I tried to identify which of 8 crystals that contain aluminium has a volume per atom matching 21.074 Å³ within 0.400 Å³. For this I ran LDA calculations in SIESTA, one candidate at a time.

For every candidate the mean atomic mass was known beforehand, as shown in the table.

| candidate | mean atomic mass (u) |
|---|---|
| AlGa3SbP3 (P3m1) | 56.4 |
| AlB7As8 (Imm2) | 43.9 |
| YAl3B2N6 (Cm) | 23.0 |
| Sr2VAlO6 (Fm-3m) | 34.9 |
| SrAl4 (I4/mmm) | 39.1 |
| ZrAlInNi2 (Cmmm) | 70.1 |
| Al5B2Sb2As5 (R3m) | 55.3 |
| AlO (Immm) | 21.5 |

I chose the next candidate based on earlier results for crystals that contain aluminium, where a higher mean atomic mass usually comes with a larger volume per atom.

I started with AlGa3SbP3, which gave 21.956 Å³.

Since the result was above the target, I moved to a lower mean atomic mass and tried AlB7As8 (43.9 u), which gave 18.414 Å³.

From a linear estimate based on the last two results, the target should lie near a mean atomic mass of 53.3 u. The closest remaining candidate was Al5B2Sb2As5, at 55.3 u, which gave 21.178 Å³.

That meets the target of 21.074 Å³ within the tolerance, so this is the crystal I wanted, found after three runs.